This section looks for one among 9 sheets that contain iodine with an electron affinity of 5.4 eV, within 0.1 eV. Candidates are calculated one at a time with HSE06@PBE in GPAW. Before these calculations, the structures were relaxed with rev-vdW-DF2.

Earlier calculations give the band gap for every candidate. They are listed below.

\begin{tabular}{lrr}
\hline
candidate & form & band gap (eV) \\
\hline
GeSnPI & single layer & 1.52 \\
PbI2 & 2 layers & 3.07 \\
InI & 3 layers & 1.96 \\
PbIF & single layer & 3.13 \\
Ge2IN & single layer & 1.36 \\
GeI2 & 2 layers & 2.74 \\
LiAgReI6 & single layer & 1.79 \\
TlAuI4 & 2 layers & 0.90 \\
TlI & single layer & 3.41 \\
\hline
\end{tabular}

For sheets that contain iodine, a larger band gap mostly goes with a smaller electron affinity. The search uses this as a guide. The search begins with PbIF, which gives 4.0 eV. This is too low. So the next candidate should have a smaller band gap. It is LiAgReI6, with a band gap of 1.79 eV. It gives 4.6 eV. This lies below the target. A crystal with a smaller band gap is tried next: Ge2IN, at 1.36 eV. The result is 4.1 eV. Against the rule of thumb, Ge2IN moved the result away from the target. So the band gap is only a rough guide. The search goes on. Since the value was too low, the next candidate needed a smaller band gap. TlAuI4, at 0.90 eV, was run and gave 5.4 eV. The value is close enough to 5.4 eV. This crystal is therefore the answer.